### Locating the strain along [100] under uniaxial stress at which Hf4C3N (Cmmm) reached the desired volume per atom

The question was at which strain along [100] under uniaxial stress the volume per atom of Hf4C3N (Cmmm) would reach 12.000 Å³, within 0.020 Å³. Calculations with PBEsol in VASP were used to answer it. No settings other than -1.5, 0, +1.5 and +3 % could be used for the runs.

The first run, at +3 %, gave 12.222 Å³. The current result was too high. As stretching a crystal usually gives it more volume, the setting was moved to 0 %, where the value came out at 12.000 Å³. This lay within the tolerance of the target, and the search ended there after two runs.